## Finding the biaxial strain in the (100) plane that sets the volume per atom of Ba2Zn3As2O2 (I4/mmm)

Which biaxial strain in the (100) plane brings the volume per atom of Ba2Zn3As2O2 (I4/mmm) to 18.02 Å³ within 0.07 Å³? Runs with PBEsol in Quantum ESPRESSO 7.5 answer this. Calculations exist for -3, -1.5, 0, +1.5 and +3 % and for no other settings.

Starting at −1.5 % yields 18.31 Å³. The current value is too high, and stretching a crystal usually gives it more volume. We therefore try −3 % and get 18.01 Å³. This lies within the tolerance of the target. The search took two runs.